**The pressure at which ZnPbS2 (R-3m) attains a specified minimum direct gap**

For ZnPbS2 (R-3m), the question is which pressure yields a minimum direct gap of 1.51 eV, within 0.01 eV. The answer is sought through HSE06 calculations performed with VASP 6.6.1. All calculations start from geometries previously relaxed with PBE. Results can be obtained at 0, 2, 4 and 6 GPa. Intermediate or additional settings are not available.

A first calculation is made at 4 GPa, with the result 1.54 eV. Since the value is too high and the direction is not yet known, 6 GPa is tried next. The result is 1.61 eV. Reversing direction after the last step, the next calculation is made at 2 GPa, giving 1.51 eV. This lies within the tolerance, and the search ends here.